## Screening crystals with the zinc-blende structure for a target band gap

We are given 9 crystals with the zinc-blende structure and wish to find one whose band gap lies within 0.060 eV of 1.442 eV. The band gap is computed for a single candidate at a time, with PBE in PySCF. All geometries were taken from earlier relaxations with r2SCAN.

Each candidate's mean atomic mass is available in advance, and the values are set out below.

```json
[
  {"candidate": "InSb", "mean atomic mass (u)": 118.29},
  {"candidate": "GaP", "mean atomic mass (u)": 50.35},
  {"candidate": "InP", "mean atomic mass (u)": 72.90},
  {"candidate": "MgO", "mean atomic mass (u)": 20.15},
  {"candidate": "PdSb", "mean atomic mass (u)": 114.09},
  {"candidate": "SiC", "mean atomic mass (u)": 20.05},
  {"candidate": "TiSb", "mean atomic mass (u)": 84.81},
  {"candidate": "TiC", "mean atomic mass (u)": 29.94},
  {"candidate": "InAs", "mean atomic mass (u)": 94.87}
]
```

In earlier results for crystals with the zinc-blende structure, those with a higher mean atomic mass have mostly had a smaller band gap, so we choose candidates with this in mind. The first candidate is TiC, whose band gap comes out at 0.433 eV. Too low, so a lower mean atomic mass is wanted. We take SiC (20.05 u), which yields 1.413 eV. The answer is SiC, which gives 1.413 eV. This took two runs.